### Finding the strain along [110] under uniaxial stress that gives Zr2SiGeO8 (I-4) the wanted mean nearest-neighbour distance

For Zr2SiGeO8 (I-4), I look for the strain along [110] under uniaxial stress that brings the mean nearest-neighbour distance to 1.7705 Å, with a tolerance of 0.0005 Å. Each run is a rigid-ion Morse calculation in LAMMPS. For this question, I am limited to -2.4, -1.2, 0, +1.2 and +2.4 %.

The first run, at -1.2 %, gives 1.7644 Å. My result is too low at this point. Since stretching a crystal usually moves its atoms apart, the next setting should be +1.2 %. It gives 1.7720 Å. Somewhere between -1.2 % and +1.2 % the target must be reached, so I run 0 % next. The result is 1.7708 Å. That is close enough to the target of 1.7705 Å, and I stop after three runs. If I interpolate between the runs, the value of exactly 1.7705 Å lies at about -0.06 %.